We want the mean nearest-neighbour distance of AlBSbN (P3m1) to be 1.9797 Å, within 0.0020 Å, and vary the pressure to get there. The calculations use rev-vdW-DF2 in VASP. Possible runs are restricted to the settings 0, 2, 4 and 6 GPa.

A first calculation at 2 GPa gives 1.9924 Å. Current value: too high. Because pressure usually brings the atoms closer together, the search moves toward 6 GPa. Result: 1.9748 Å. A linear estimate through the two latest runs points to about 4.9 GPa. Taking the nearest setting, 4 GPa, we obtain 1.9825 Å. Since 4 GPa and 6 GPa are adjacent settings and the target 1.9797 Å lies between their results, the search cannot go further. Neither result is within the tolerance. The closer is 4 GPa, giving 1.9825 Å. A linear estimate between the two places the target at roughly 4.7 GPa.